# Identifying, among crystals that contain tin, a crystal with a given band gap

To find which of 13 crystals that contain tin reaches a band gap of 3.27 eV to within 0.10 eV, candidates were calculated in turn using PBE as implemented in Quantum ESPRESSO.

Earlier calculations give the mean nearest-neighbour distance for each candidate, as shown below.

| candidate | structure | mean nearest-neighbour distance (Å) |
|---|---|---|
| CsRbSnCl6 | F-43m | 2.76 |
| Ge3SnO8 | C2/m | 1.92 |
| MnRh2Sn | Heusler | 2.72 |
| Sn5Se3S2 | R-3m | 2.98 |
| BaSr2Ti2SnO9 | P3m1 | 2.14 |
| Sn2BiSbO7 | Imma | 2.15 |
| Hf3SnO8 | I-42m | 2.04 |
| Si6GeSn | Amm2 | 2.42 |
| In2CuSn | P4/mmm | 2.95 |
| Si6GeSnO16 | Fmmm | 1.80 |
| Sn4BiSb3O14 | R-3m | 2.15 |
| ZrSnO4 | I4_1/amd | 1.99 |
| TaSiSnC | Pmm2 | 2.14 |

In earlier results for crystals that contain tin, the band gap mostly falls as the mean nearest-neighbour distance rises, and this relation guided which candidate came next.

The initial candidate, ZrSnO4, has a calculated band gap of 2.56 eV. Too low a value calls for a smaller mean nearest-neighbour distance, so Si6GeSnO16, with 1.80 Å, follows and gives 3.32 eV. This crystal is therefore the one that was sought, and the search ended there.